Among 15 crystals that contain scandium, the crystal with a volume per atom of 22.308 Å³, within 0.400 Å³, was searched for by calculating candidates individually with PBE in VASP.

The candidates and their known mean atomic masses are listed in the table below.

| candidate | mean atomic mass (u) |
|---|---|
| ScNbO4 (Pc) | 33.64 |
| Sc3Co2Ge3 (Cmcm) | 58.83 |
| Sc6Cr16Au7 (Fm-3m) | 85.53 |
| ScHf5 (P-62m) | 156.23 |
| ScNbIr6B (F-43m) | 144.67 |
| ScAl2In3N6 (Cm) | 43.95 |
| Sc3ZrHf2FeTe2 (Amm2) | 99.35 |
| Sc2Al2InN5 (R-3m) | 32.87 |
| YScIn2N4 (P-1) | 52.44 |
| Sc4GaInN6 (Pmmm) | 37.37 |
| Sc3Mn2Sb3 (P6_3/mcm) | 76.25 |
| Sc2AlGaN4 (P2/m) | 30.33 |
| ScCo6P4 (P-6m2) | 47.50 |
| Sc2Cu3Ru3C2 (Pmmm) | 60.78 |
| Sc3GaIn2N6 (R3) | 43.19 |

The selection relied on a trend seen in earlier results for crystals that contain scandium, in which a higher mean atomic mass usually accompanies a larger volume per atom. The search started with ScAl2In3N6, yielding 13.863 Å³. To raise the value, a candidate with a higher mean atomic mass was selected. ScNbIr6B, with 144.67 u, gave 14.430 Å³. With the result below the target, the search moved to ScHf5, whose mean atomic mass is higher at 156.23 u, and obtained 22.584 Å³. This crystal thus satisfies the target of 22.308 Å³ and concludes the search.